Crystals of space group P-4m2 that contain oxygen with a prescribed maximum zone-centre phonon frequency without LO shift

Task: find, among 12 crystals of space group P-4m2 that contain oxygen, a crystal whose maximum zone-centre phonon frequency without LO shift is 481.85 cm⁻¹ (tolerance 10.00 cm⁻¹). Method: SevenNet-l3i5, program: SevenNet 0.13.0, one candidate per run.

From earlier calculations, the volume per atom of every candidate is known. The values are:

| candidate | volume per atom (Å³) |
|---|---|
| HfSiO4 | 10.32 |
| ScNbO4 | 10.94 |
| BiSbO4 | 12.92 |
| ZrGeO4 | 11.16 |
| LaNbO4 | 12.90 |
| CaZn5O6 | 13.19 |
| Li4Ti2SiSnO10 | 11.44 |
| Bi2TeCl2O | 24.94 |
| HfVO4 | 10.69 |
| YNbO4 | 11.78 |
| LuTaO4 | 11.16 |
| ZnCdO2 | 14.60 |

For crystals of space group P-4m2 that contain oxygen, earlier results indicate that the maximum zone-centre phonon frequency without LO shift is mostly lower where the volume per atom is larger. The choice of candidates follows this trend.

The search begins with HfVO4, which gives 643.50 cm⁻¹. Since the value exceeds the target, we move to a larger volume per atom and take ZnCdO2, whose volume per atom is 14.60 Å³. The result is 480.35 cm⁻¹. The tolerance is met, and the search ends with this crystal.